Runs with r2SCAN in GPAW are used to find the biaxial strain in the (110) plane at which the Fermi velocity of Ir (fcc) equals 7.451 ×10⁵ m/s within 0.040 ×10⁵ m/s. Calculations are available only at the following settings: -3, -1.5, 0, +1.5 and +3 %.

The search begins at 0 %, with a result of 8.109 ×10⁵ m/s. This is too high, and one run does not show which way to go. A second run at +1.5 % gives 7.806 ×10⁵ m/s.

Drawing a straight line through the last two results puts the target near +3.3 %. At the nearest setting, +3 %, the result is 7.472 ×10⁵ m/s. The result is close enough to the target of 7.451 ×10⁵ m/s, and the search stops here.

For reference, the runs are repeated below in the sequence in which they were performed.

| strain (%) | mean Fermi velocity (×10⁵ m/s) |
|---|---|
| 0 | 8.109 |
| 1.5 | 7.806 |
| 3 | 7.472 |